Finding a crystal with a given mean nearest-neighbour distance among crystals that contain selenium

The aim was to find, among 9 crystals that contain selenium, a crystal with a mean nearest-neighbour distance of 2.6016 Å within 0.0100 Å. Calculations used PET-OMat-S+D3(BJ) in UPET 0.3.1, one candidate after another. The table lists the mean atomic mass of each candidate, which was already known.

```json
[
  {"candidate": "MgZnSeS", "structure": "I2_12_12_1", "mean atomic mass (u)": 50.18},
  {"candidate": "H4SeCN2", "structure": "Pmc2_1", "mean atomic mass (u)": 15.38},
  {"candidate": "Ga3SeS2", "structure": "C2/m", "mean atomic mass (u)": 58.71},
  {"candidate": "Zn2SeS", "structure": "Cm", "mean atomic mass (u)": 60.45},
  {"candidate": "Bi2SeO2", "structure": "I4/mmm", "mean atomic mass (u)": 105.79},
  {"candidate": "Cd4TeSe3", "structure": "P-43m", "mean atomic mass (u)": 101.77},
  {"candidate": "Al2Tl2Se3S", "structure": "P3m1", "mean atomic mass (u)": 91.46},
  {"candidate": "Zn2Hg3Te4Se", "structure": "Cm", "mean atomic mass (u)": 132.19},
  {"candidate": "Ga5InSe4S2", "structure": "Cm", "mean atomic mass (u)": 70.29}
]
```

The choice of candidates followed a trend from earlier results for crystals that contain selenium. In these, the mean atomic mass and the mean nearest-neighbour distance mostly rise together.

For MgZnSeS, the first candidate, the mean nearest-neighbour distance is 2.4009 Å. The value is too low. The next candidate, Ga5InSe4S2, has a higher mean atomic mass of 70.29 u and gives 2.4255 Å. To raise the result, we chose Al2Tl2Se3S, whose mean atomic mass is higher (91.46 u). This gives 2.5595 Å. A linear estimate places the target near a mean atomic mass of 98.11 u. The closest remaining candidate is Cd4TeSe3, with 101.77 u, which gives 2.6813 Å. The search ends here with no result. The mean atomic mass sought lies between 91.46 u and 101.77 u, as follows from the computed values and the search rule. None of the uncomputed candidates falls in this window. The closest result remains that of Al2Tl2Se3S, at 2.5595 Å, against a target of 2.6016 Å.